For ZrTiO4 (Pc), the goal is a volume per atom of 10.88 Å³ within 0.01 Å³, and PBEsol calculations in VASP 6.6.1 are used to find the strain along [100] under uniaxial stress that achieves it. Only the settings -0.75, 0, +0.75 and +1.5 % were available for the calculations, and any answer must be drawn from them.

We begin at 0 %, which yields 10.85 Å³. The value so far was too low. Because stretching a crystal usually gives it more volume, the next run used +1.5 %, which gave 10.91 Å³. Drawing a straight line through the last two results places the target near +0.75 %. The run at +0.75 %, the nearest possible setting, gives 10.88 Å³. This meets the target of 10.88 Å³ within the tolerance, and the search stops.